### Reaching a target density in KNa2CuO2 (I4mm) by varying the pressure

This study searches for the pressure that brings the density of KNa2CuO2 (I4mm) to 3.3 g/cm³, to within 0.1 g/cm³, using r2SCAN calculations in GPAW. Runs can be performed at 0, 4, 8 and 12 GPa, and at no settings in between.

The first run, at 0 GPa, gives 3.0 g/cm³.
At this point the result is too low. It is known that pressure raises the density. This points the search toward 8 GPa, where the value is 3.5 g/cm³.
A straight line through the last two runs reaches the target at about 4.8 GPa. The nearest available setting is 4 GPa, which gives 3.3 g/cm³.
This is within the tolerance of the target, so the search ends here.